# Searching crystals of three elements for a target shear modulus

Goal: a shear modulus of 26.1 GPa ± 5.0 GPa among 10 crystals of three elements. Candidates are calculated one by one (PET-OMat-S, UPET 0.3.1). Known mean nearest-neighbour distances of the candidates, from earlier calculations:

| candidate | structure | mean nearest-neighbour distance (Å) |
|---|---|---|
| TiIrSi2 | Pmc2_1 | 2.4119 |
| Ba4SeS3 | Pm-3m | 3.2587 |
| FeSeS | P2_12_12 | 2.2628 |
| TiNbH4 | R-3m | 1.9284 |
| Mn3In2Co3 | P-4m2 | 2.7009 |
| Ni2SeS | P-3m1 | 2.4294 |
| TaMoN2 | P6_3/mmc | 2.2011 |
| MgTl2C2 | P-3m1 | 2.3845 |
| ZrSi7C8 | P3m1 | 1.9061 |
| LiNbO3 | R-3 | 1.9620 |

Guide: for crystals of three elements, earlier results show a lower shear modulus mostly where the mean nearest-neighbour distance is larger.

1. LiNbO3 comes first and yields 31.3 GPa.
2. Too high, hence TaMoN2, with mean nearest-neighbour distance 2.2011 Å, which is larger. It gives 240.8 GPa.
3. The rule of thumb fails for TaMoN2: its result is further from the target. Mean nearest-neighbour distance does not settle it, so the search continues. To come down, the search turns to a larger mean nearest-neighbour distance: Ba4SeS3 (mean nearest-neighbour distance 3.2587 Å) yields 23.3 GPa.

The result meets 26.1 GPa within the tolerance, and this crystal is the one looked for.